## Search among crystals that contain phosphorus for a target minimum direct gap

The task is to find which of 11 crystals that contain phosphorus has a minimum direct gap of 2.05 eV, within 0.07 eV. The minimum direct gap is calculated for one candidate at a time, with PBEsol in the unnamed plane-wave code.

The formation energy of each candidate is known from earlier calculations. The table lists these values.

```
candidate      structure  formation energy (eV/atom)
BeSnP2             I-42d                     −0.2349
Al2In3P5             R3m                     −0.3309
Al5InP6             P31m                     −0.5130
BaP                P-6m2                     −0.9853
Al4GaAs4P            R3m                     −0.4276
Al3In3SbAs3P2       P31m                     −0.2723
Al2InAs2P           P3m1                     −0.3700
GaIn2AsP2             Cc                     −0.2503
Al2GaInBP5           R3m                     −0.2353
Al2GaInP4           Pmm2                     −0.4334
Li3PO4            Pmn2_1                     −2.4614
```

For crystals that contain phosphorus, earlier results link formation energy and minimum direct gap. A higher value of one mostly comes with a lower value of the other. The choice of candidates follows this. A first calculation for BeSnP2 yields a minimum direct gap of 0.97 eV. Too low a value calls for a lower formation energy. The next candidate is Al5InP6, at −0.5130 eV/atom. The result is 2.08 eV. The result matches the target of 2.05 eV within the tolerance. The search ends with this crystal.